Which of 12 crystals of space group Im-3m has a transverse speed of sound of 3.2 km/s, within 0.1 km/s? We calculate the transverse speed of sound one candidate at a time with PET-OMAD-S in UPET. For each candidate, we already know the mean nearest-neighbour distance from previous calculations. The table collects these values.

```
candidate  mean nearest-neighbour distance (Å)
Sc3AlIr4                                2.7167
Sc3ZrRu4                                2.7514
ScAl3Ir4                                2.6315
Al4RuOs3                                2.5880
ScZr3Ru4                                2.7808
Y3ScAg4                                 3.0612
Al4Co3Os                                2.4911
Ti3Ru4Si                                2.6019
Cs4IBr3                                 3.7370
Al3GaIr4                                2.5948
Mg4AgAu3                                2.8223
ScTi3Ru4                                2.6585
```

Among crystals of space group Im-3m, a larger mean nearest-neighbour distance mostly goes with a lower transverse speed of sound, according to earlier results. This guides which candidate we try.

The first candidate is ScZr3Ru4, and its transverse speed of sound comes out as 3.0 km/s. Too low, so we pick Sc3AlIr4, with a smaller mean nearest-neighbour distance of 2.7167 Å, and get 2.6 km/s. The result for Sc3AlIr4 runs against the rule of thumb, so other factors besides the mean nearest-neighbour distance play a part. Since the value is too low, we try Al4Co3Os, which has a smaller mean nearest-neighbour distance (2.4911 Å). It gives 3.9 km/s. From the last two points, a straight line gave about 2.6126 Å for the mean nearest-neighbour distance at the target. Ti3Ru4Si, with 2.6019 Å, was nearest among those left and gave 3.8 km/s. We need a lower result, so we take ScTi3Ru4, with a larger mean nearest-neighbour distance of 2.6585 Å. The calculation gives 3.3 km/s. The search therefore ends with this crystal as the one we are looking for.